The task is to find the biaxial strain in the (001) plane at which the volume per atom of Fe3Co2Ni7 (P-4m2) reaches 11.019 Å³, within 0.010 Å³, using SevenNet-0 calculations in SevenNet. The available settings were limited to -2.4, -1.2, 0, +1.2 and +2.4 %.

The first run, at +2.4 %, gives 11.186 Å³. With the value too high, the choice of the next setting follows from the fact that stretching a crystal usually gives it more volume. It is +1.2 %, with a result of 11.131 Å³. A straight line through the last two runs reaches the target at about -1.2 %. The nearest available setting is -1.2 %, which gives 10.992 Å³. With the target bracketed by the runs at -1.2 % and +1.2 %, a setting in between, 0 %, comes next and yields 11.067 Å³. None of the settings meets the tolerance. The results for -1.2 % and 0 %, which are neighbours, lie on either side of 11.019 Å³. Closest is -1.2 % with 10.992 Å³, and linear interpolation between the two places the target near -0.8 %.